Goal: a density of 2.61 g/cm³ for Mg2Si (antifluorite), within 0.06 g/cm³, by choosing the share of Si replaced by Ge. Method: r2SCAN, run in VASP 6.6.1. Only the settings 0, 25, 50, 75 and 100 % are open to us.

The search starts at 75 %, which gives 2.85 g/cm³. This value is too high. One run does not show which way to go. So a second run is made at 50 %, and it gives 2.57 g/cm³. That result is close enough to the target of 2.61 g/cm³. The search stops here.